Search for a target minimum direct gap among crystals that contain oxygen

To identify which of 13 crystals that contain oxygen has a minimum direct gap of 0.926 eV within 0.100 eV, we compute the minimum direct gap of individual candidates sequentially with PBE in VASP 6.6.1. Earlier calculations provide the formation energy for every candidate, as summarised in the following table.

| candidate | structure | formation energy (eV/atom) |
|---|---|---|
| CaLa2TiO6 | R-3 | −3.29 |
| NaYZr2O6 | Fm-3m | −2.93 |
| ZrGa2WO8 | Amm2 | −2.13 |
| YAlO3 | P3m1 | −3.02 |
| Mg2In2O5 | C2/m | −2.00 |
| Ba2InAgO4 | P4/mmm | −1.85 |
| TaNb2VO10 | P1 | −2.61 |
| Mg2ZrSiO6 | R3 | −2.87 |
| SrPbO3 | Cmcm | −1.72 |
| In2O3 | Ia-3 | −1.59 |
| KLaZr2O6 | Pmm2 | −3.22 |
| SnSiO4 | Pmn2_1 | −1.99 |
| PbTiO3 | P4mm | −2.34 |

Among crystals that contain oxygen, previous calculations indicate that a higher formation energy generally accompanies a smaller minimum direct gap, and the selection is made accordingly.

Calculation of the minimum direct gap of TaNb2VO10, the first candidate, gives 1.621 eV. The result being too high, the search proceeds to ZrGa2WO8, whose formation energy of −2.13 eV/atom is higher. It returns 3.257 eV. Contrary to the rule of thumb, ZrGa2WO8 moved the result away from the target. Evidently the formation energy does not account for everything, and the search goes on. With the result too high, In2O3 is selected for its higher formation energy (−1.59 eV/atom). Its calculated value is 0.918 eV. Its result meets the target of 0.926 eV, so this is the crystal that was looked for.